Our task is to find the biaxial strain in the (111) plane for which the mean nearest-neighbour distance of NbC (rock salt) comes to 2.2332 Å, allowing a deviation of 0.0020 Å. The calculations are done with PBEsol in SIESTA 5.4.2. The calculations can only be run at the following settings: -0.8, 0, +0.8 and +1.6 %.

A first run at −0.8 % returns 2.2213 Å. The result so far is too low. Since stretching a crystal usually moves its atoms apart, the next setting should lie on the side that corrects this, so we ran +0.8 %, which gave 2.2367 Å. With the target between the values found at −0.8 % and +0.8 %, 0 % is a sensible next choice, as it lies between them. It yields 2.2289 Å. The search ends without a setting that meets the target. The target of 2.2332 Å lies between the results for 0 % and +0.8 %, which are neighbouring settings, but neither result is within the tolerance. The closer of the two is +0.8 %, with 2.2367 Å. A straight line between the two results reaches the target at about +0.44 %.